The task is to find, among 10 crystals of space group Cm that contain sulfur, a crystal whose minimum direct gap is 1.190 eV. A deviation of 0.030 eV is allowed. The calculations use r2SCAN+D3(BJ) in VASP, one crystal after another.

We already know the volume per atom of every candidate from earlier calculations. The values are as follows.

\begin{tabular}{lr}
\hline
candidate & volume per atom (Å³) \\
\hline
PtSn2Se5S & 24.6 \\
In6Se5S & 29.0 \\
Ga3In3Se4S2 & 26.1 \\
Mo2SeS3 & 18.5 \\
Ga4In2Se3S3 & 24.6 \\
In8Te2Se3S3 & 30.0 \\
W3Se2S4 & 18.8 \\
Hf2Sn2Se5S3 & 24.8 \\
W4TeSe4S3 & 20.3 \\
Ga6Te2Se3S & 26.4 \\
\hline
\end{tabular}

What do earlier results tell us? For crystals of space group Cm that contain sulfur, the minimum direct gap is mostly smaller when the volume per atom is larger. We pick candidates with this in mind.

The first candidate is W3Se2S4. Its minimum direct gap comes out as 1.567 eV. Too high. We move to a larger volume per atom and choose PtSn2Se5S (24.6 Å³). This gives 1.314 eV. Fit a straight line to the last two results. The target then lies at a volume per atom of roughly 27.4 Å³. So we take Ga6Te2Se3S, whose volume per atom is 26.4 Å³. It gives 1.208 eV. Done. Ga6Te2Se3S gives 1.208 eV, which meets the target of 1.190 eV.